# Selecting from crystals that contain sodium by maximum zone-centre phonon frequency without LO shift

Which of 13 crystals that contain sodium has a maximum zone-centre phonon frequency without LO shift of 122.37 cm⁻¹ within 20.00 cm⁻¹? Maximum zone-centre phonon frequency without LO shift is calculated one candidate at a time with MACE-MPA-0 in MACE 0.3.16. From previous calculations, the candidates have the following bulk moduli:

| candidate | structure | bulk modulus (GPa) |
|---|---|---|
| NaNdTa2O6 | Fm-3m | 204 |
| CsNa2As | Heusler | 21 |
| NaAgO | R3m | 52 |
| NaLiCu2O4 | P-1 | 69 |
| KNa2PS4 | I-42m | 23 |
| NaLiMn2S4 | Pm | 28 |
| Na3CuCl4 | P-43m | 23 |
| NaCdSi | P4/nmm | 33 |
| NaLiTa2Se6 | Cmmm | 63 |
| Na4PtO4 | I4/m | 38 |
| NaLaSO | P4/nmm | 60 |
| NaH | rock salt | 23 |
| NaCu3O2 | R-3m | 71 |

In earlier results for crystals that contain sodium, bulk moduli and maximum zone-centre phonon frequencies without LO shift mostly rise together: a higher bulk modulus usually means a higher maximum zone-centre phonon frequency without LO shift. This guides the choice.

NaLiMn2S4 first. Its maximum zone-centre phonon frequency without LO shift comes out as 436.98 cm⁻¹. The value is above the target, so the next candidate has a lower bulk modulus. This is CsNa2As (21 GPa), which gives 123.53 cm⁻¹. This crystal is the one looked for, and the search ends here.